# Choosing the share of O replaced by F to tune the maximum gap near the Fermi level of SnO2 (Pbcn)

Question: which share of O replaced by F gives SnO2 (Pbcn) a maximum gap near the Fermi level of 0.96 eV, to within 0.04 eV? Runs with SIESTA at the BLYP+D3 level settle it. These calculations use structures relaxed with r2SCAN. The calculations are limited to 0, 3.12, 6.25 and 12.5 %.

The first run, at 0 %, gives 1.18 eV.

Since the first run was already at an end of the range and came out too high, all remaining settings lie on one side. 6.25 % is next and gives 0.70 eV.

A straight line through the last two runs reaches the target near 2.9 %. The nearest available setting, 3.12 %, gives 0.94 eV.

The target, 0.96 eV, is met within tolerance, and the search ends.